# Matching a target effective hole mass within a set of crystals that contain yttrium

Goal: an effective hole mass of 0.7 mₑ, within 0.1 mₑ. Candidates: 14 crystals that contain yttrium. Method: PBE in VASP, one candidate per run. Here is the band gap for each candidate, taken from earlier calculations.

```
candidate    structure  band gap (eV)
Y3Al2BN6          P3m1            1.7
YScInN3           I4mm            0.7
Na2YTe2F          Cmmm            0.9
Y4CdAs4S           R3m            1.1
KYC4              C2/m            2.2
YSc4AlInN7        Imm2            0.7
Y6AlN7            C2/m            0.4
Y4Sc2AlInN8         P1            1.0
YSc2AlN4            P2            0.7
Y4AlN5            C2/m            0.4
Li6LaYAs4         P2/m            0.3
YNbO4             Cmmm            2.3
YSc4GaN6          P2/c            0.5
Y2Si3P4O3      P-42_1m            1.3
```

Among crystals that contain yttrium, earlier results link band gap and effective hole mass: those with a larger band gap mostly have a larger effective hole mass. This helps us pick.

We calculate Y2Si3P4O3 first. It gives 0.9 mₑ.

This is too high. So the next crystal should have a smaller band gap. We take Y4CdAs4S, with band gap 1.1 eV. It gives 1.8 mₑ.

The result for Y4CdAs4S moved away from the target. This goes against the rule of thumb. So band gap is not all that counts. The search goes on. Since the result is too high, we choose a crystal with a smaller band gap. This is Y6AlN7, at 0.4 eV. Its result is 0.4 mₑ.

The result is below the target. Next: a crystal with a larger band gap, namely YSc4GaN6 (0.5 eV). Result: 0.5 mₑ.

Below the target. Next candidate: YScInN3, with a larger band gap of 0.7 eV. Result: 0.4 mₑ.

YScInN3 breaks the rule of thumb. Its result moved away from the target. Clearly band gap is not the only factor. We go on. Since the result is too low, we choose a crystal with a larger band gap. This is Na2YTe2F, at 0.9 eV. Its result is 0.7 mₑ.

So the search ends with this crystal, close enough to 0.7 mₑ.